Our target is a formation energy of 0.2799 eV/atom, within 0.0500 eV/atom, among 13 crystals that contain tantalum. The formation energy is calculated one crystal at a time with PET-MAD-S 1.6 in UPET. We start from known values. Earlier calculations give the following mean nearest-neighbour distances:

```
candidate           mean nearest-neighbour distance (Å)
Ta3Mo (Fm-3m)                                     2.827
TaMo (CsCl type)                                  2.794
TaWC2 (Pmm2)                                      2.214
Ti2Ta3C5 (I4/mmm)                                 2.171
Ta3AlC2 (P6_3/mmc)                                2.298
TaRuN2 (P-6)                                      2.033
Ta2Se3 (P2_1/m)                                   2.580
TaSiGe2 (R3m)                                     2.438
TaNb3N4 (P-6m2)                                   2.206
TaV3C4 (Pm-3m)                                    2.128
Ta2HgMo (Heusler)                                 2.847
TiTa5C6 (Cmmm)                                    2.201
ZrTa3C4 (Pm-3m)                                   2.260
```

The choice is guided by earlier results for crystals that contain tantalum, in which those with a larger mean nearest-neighbour distance mostly have a higher formation energy.

1. The first candidate, Ta3Mo, comes out at -0.0748 eV/atom.
2. That is too low, so next we take a crystal with a larger mean nearest-neighbour distance: Ta2HgMo, whose mean nearest-neighbour distance is 2.847 Å. It gives 0.3069 eV/atom.

Close enough to 0.2799 eV/atom. This crystal is the one we were after.